Take SrCuO2 (Cmcm). We change its biaxial strain in the (001) plane until the density is 5.09 g/cm³, within 0.01 g/cm³. The calculations are PBE, done in CP2K 2026.2. There are runs at -1.5, -1, -0.5 and 0 %. Those are the only settings we can use.

We start at 0 %. The result is 5.05 g/cm³. The value came out too low. What we know is that stretching a crystal usually lowers its density. So −0.5 % is the sensible next step. It gives 5.08 g/cm³. That result falls inside the tolerance. The search ends here, with two runs in total.